## Among crystals of space group Pm: a crystal with a target shear modulus

Among 13 crystals of space group Pm, the one with a shear modulus of 31 GPa, within 4 GPa, is sought. The shear modulus is calculated for one candidate at a time, with PET-OMat-S in UPET 0.3.1. Earlier work provides formation energy for each candidate, as listed in the following table.

```
candidate	formation energy (eV/atom)
Ta5Nb3C2N2	-0.717
CoNi2PtSi2Ge2	-0.395
TaNbV2N4	-1.157
Hf3Ni4Si	-0.495
ZrTi2WSi4	-0.595
V2NiPtSi4	-0.394
SiGeSn4N8	0.022
SiGeSn3	0.089
ZrHf3Si3Ge	-0.793
Co3PtGe4	-0.282
HfNiPt2Si4	-0.506
Fe3CoB4	-0.361
Ni3Pd3Si2Ge	-0.534
```

For crystals of space group Pm, earlier results indicate that a higher formation energy mostly goes with a lower shear modulus. The candidates are chosen with this in mind.

The first choice is Fe3CoB4, with a result of 144 GPa.

The result is too high. A higher formation energy is therefore sought. SiGeSn3 is chosen (0.089 eV/atom), and it gives 27 GPa.

This crystal meets the requirement. The search is finished after two runs.